This search covers 12 crystals that contain zinc. It looks for an effective electron mass of 0.26 mₑ, within 0.02 mₑ. Each run is a PBEsol calculation in Quantum ESPRESSO 7.5 for a single candidate.

Earlier calculations give the minimum direct gap for every candidate. The table lists them.

<table>
<tr><th>candidate</th><th>structure</th><th>minimum direct gap (eV)</th></tr>
<tr><td>MgZnAl4O8</td><td>F-43m</td><td>4.43</td></tr>
<tr><td>SrZnPF</td><td>P4/nmm</td><td>0.81</td></tr>
<tr><td>ZnPb3Se2S2</td><td>Cm</td><td>1.38</td></tr>
<tr><td>ZnCdCl4</td><td>I-4</td><td>3.48</td></tr>
<tr><td>Zn2SiGeN4</td><td>P2_1</td><td>2.68</td></tr>
<tr><td>Zn2HgS3</td><td>I-4m2</td><td>0.86</td></tr>
<tr><td>ZnSiAs2</td><td>I-42d</td><td>1.03</td></tr>
<tr><td>Ba2ZnMoO6</td><td>Fm-3m</td><td>2.38</td></tr>
<tr><td>MgZn4Cd3O8</td><td>P3m1</td><td>0.32</td></tr>
<tr><td>Li2ZnCdF6</td><td>R3</td><td>3.83</td></tr>
<tr><td>Zn3Se2S</td><td>Cmc2_1</td><td>1.56</td></tr>
<tr><td>MgZn3Hg2Te6</td><td>Cm</td><td>0.38</td></tr>
</table>

For crystals that contain zinc, earlier results link the minimum direct gap to the effective electron mass. A larger minimum direct gap mostly means a larger effective electron mass. Candidates are chosen accordingly.

The first calculation is for Li2ZnCdF6. The result is 0.53 mₑ.

The value lies above the target. So the next candidate should have a smaller minimum direct gap. Zn2SiGeN4 is chosen, at 2.68 eV. Its result is 0.26 mₑ.

This crystal matches the target of 0.26 mₑ. The search is complete after two runs.